The aim is a volume per atom of 41.7 Å³ (tolerance 0.4 Å³) for K2PtBr4 (P4/mmm), to be reached by varying the share of Br replaced by I. Calculations use MACE-MPA-0+D3(BJ) in MACE. No setting other than 0, 25, 50, 75 and 100 % can be sampled.

We start at 25 % and obtain 35.5 Å³.

The value is too low. To learn which way to move, a second run at 75 % is made, giving 39.0 Å³.

The change was in the right direction but too small. Moving further, to 100 %, yields 41.5 Å³.

No further adjustment is required, as this result meets the tolerance.